# Strain along [100] under uniaxial stress and the volume per atom of HfMn3Fe3Ge6 (P2)

We search for the strain along [100] under uniaxial stress that brings the volume per atom of HfMn3Fe3Ge6 (P2) to 13.887 Å³ within 0.020 Å³, using PET-OMat-S in UPET 0.3.1. The setup permits calculations at -2, -1, 0, +1 and +2 % and at no other settings.

A first calculation at +1 % returns 14.030 Å³. The current result is too high, and stretching a crystal usually gives it more volume. The search therefore tries −1 % next and obtains 13.875 Å³. That meets the target of 13.887 Å³ within the tolerance, and the search stops. Exactly 13.887 Å³ falls at approximately −0.85 % when we interpolate between runs.